**Identification among crystals of space group Pmm2 that contain silicon of a crystal with a given density**

The aim is to identify, among 13 crystals of space group Pmm2 that contain silicon, one whose density equals 8.259 g/cm³ within 0.200 g/cm³. Each candidate is calculated separately in the unnamed plane-wave code using r2SCAN.

Each candidate is listed below with its previously known mean atomic mass.

| candidate | mean atomic mass (u) |
|---|---|
| Ti2VMoSi4 | 44.37 |
| ZrHfMo2Si4 | 71.74 |
| NiIrSiGe | 87.91 |
| Ti2TaWSi4 | 71.61 |
| Co2PdRuSi8 | 45.84 |
| Ti2NbWSi4 | 60.60 |
| Ti2VWSi4 | 55.36 |
| HfSi3Ge2Sn2O16 | 37.56 |
| PtIr2RuSi8 | 75.44 |
| Co2PtRuSi8 | 53.22 |
| HfTi2VSi4 | 54.69 |
| NiPdSi2 | 55.32 |
| Ta2SiC | 100.50 |

Previous results for crystals of space group Pmm2 that contain silicon suggest that the density is mostly higher when the mean atomic mass is higher, and the candidates are chosen accordingly.

The first candidate is NiIrSiGe, whose density comes out as 11.069 g/cm³.

With the value too high, Ti2VWSi4 is chosen next for its lower mean atomic mass of 55.36 u. The calculation returns 6.433 g/cm³.

A straight line through the last two results puts the target at a mean atomic mass of about 68.18 u. Among the remaining candidates, Ti2TaWSi4 comes nearest, with 71.61 u, and it gives 7.905 g/cm³.

A linear estimate from the two most recent results places the target near a mean atomic mass of 75.52 u. The closest remaining candidate is PtIr2RuSi8 (75.44 u), which yields 8.185 g/cm³.

The result is within the tolerance, and the search ends with this crystal.